The question is at which number of layers the band gap of MoS2 (P6_3/mmc) reaches 1.020 eV, within 0.040 eV. We answer it with LDA calculations in Quantum ESPRESSO. Structural relaxation was done separately, with r2SCAN+D3(BJ), ahead of the calculations reported here. Keep in mind that the calculations are available at 1, 2, 3 and 5 layers and at no other settings.

We start at 1 layer. This gives 1.680 eV.

Starting from an extreme setting, the first result was too high. Settings on that side are exhausted by definition, so we move inward to 2 layers. The result there is 1.189 eV.

The last change helped but fell short. Pushing on to 3 layers yields 1.042 eV.

This is acceptably close to the target of 1.020 eV, so the search is complete.